Searching point defects in crystals that contain nitrogen for a target maximum gap near the Fermi level

Calculations with VASP at the PBE+D3(BJ) level are applied to 13 point defects in crystals that contain nitrogen, one at a time, to find a crystal whose maximum gap near the Fermi level is 2.54 eV within 0.09 eV. Earlier calculations provide the change in volume per atom for every candidate, as summarised below.

```
candidate  crystal structure                      defect  change in volume (%)
HfIN                    R-3m   Y-doped, cell of 24 atoms                 2.160
ZrTiI2N2                Pmm2  Se-doped, cell of 24 atoms                −1.294
ZnSiN2                   R3m  Cu-doped, cell of 28 atoms                −0.678
LiH2N               P4_2/ncm                    6.25% Mn                 3.241
AsPN2F4                   Cm   O-doped, cell of 24 atoms                 2.373
ScB3N4                  Imm2                    8.33% Si                −0.906
SrSnNCl                  R3m                    14.3% Tl                −1.030
Al3NO3                  R-3m   C-doped, cell of 28 atoms                 1.387
B3PN2                    R32  Si-doped, cell of 36 atoms                 4.449
ZrNCl                   R-3m  Br-doped, cell of 24 atoms                 1.317
AlN                rock salt   S-doped, cell of 32 atoms                 6.298
Si3N4                 P6_3/m                     12.5% C                 2.580
AlBPN                  P-6m2  Ga-doped, cell of 36 atoms                 0.588
```

Since earlier results for point defects in crystals that contain nitrogen show that those with a larger change in volume per atom mostly have a larger maximum gap near the Fermi level, the change in volume per atom of each candidate offered a guide to where its maximum gap near the Fermi level would lie.

The search starts with SrSnNCl with 14.3% Tl, for which the calculation gives 1.07 eV. The value lies below the target, which points to a candidate whose change in volume per atom is larger. For O-doped AsPN2F4, with 2.373 %, the result is 2.55 eV. As this result meets the target within the tolerance, this crystal is the one being looked for, and the search was complete after two runs.